Goal: among 16 crystals with the rock-salt structure, find one with a maximum zone-centre phonon frequency without LO shift of 327.6 cm⁻¹ (tolerance 9.0 cm⁻¹). Each candidate is calculated separately in SevenNet at the SevenNet-l3i5 level. From previous calculations, the mean nearest-neighbour distance of each candidate is listed below.

| candidate | mean nearest-neighbour distance (Å) |
|---|---|
| MgO | 2.127 |
| ZrC | 2.362 |
| InSb | 3.072 |
| ScP | 2.658 |
| CdS | 2.753 |
| InN | 2.355 |
| TiC | 2.168 |
| ScSb | 2.947 |
| SnC | 2.394 |
| LaTe | 3.246 |
| VN | 2.063 |
| ZnO | 2.169 |
| ThTe | 3.160 |
| LaN | 2.654 |
| ScN | 2.255 |
| PaC | 2.544 |

For crystals with the rock-salt structure, earlier results link a larger mean nearest-neighbour distance with a lower maximum zone-centre phonon frequency without LO shift in most cases. Candidates are picked with this in mind.

Beginning with ThTe gives 144.3 cm⁻¹. To bring the value up, PaC is chosen (mean nearest-neighbour distance 2.544 Å, smaller). Result: 243.8 cm⁻¹. The result lies below the target. The next candidate therefore has a smaller mean nearest-neighbour distance: ScN, at 2.255 Å, which gives 302.7 cm⁻¹. Drawing a straight line through the two latest points gives a mean nearest-neighbour distance of roughly 2.133 Å. MgO, with 2.127 Å, is nearest and yields 332.0 cm⁻¹. Close enough to 327.6 cm⁻¹, so this crystal is the answer. Stopped after four runs.